We search for the pressure that brings the volume per atom of TaVO5 (Cmmm) to 17.026 Å³, allowing 0.050 Å³, using CHGNet 0.3.0 in the chgnet package. Runs are possible only at 0, 1.5, 3, 4.5 and 6 GPa, so the answer is limited to these settings.

A first run at 0 GPa yields 17.754 Å³. Setting 1.5 GPa is tried next and gives 17.504 Å³. The choice follows from the last result being too high, since pressure lowers the volume per atom.

A linear estimate from the last two runs puts the target near 4.4 GPa. We run at 4.5 GPa, the closest available setting, and obtain 17.032 Å³. The result is close enough to 17.026 Å³, and no further runs are needed.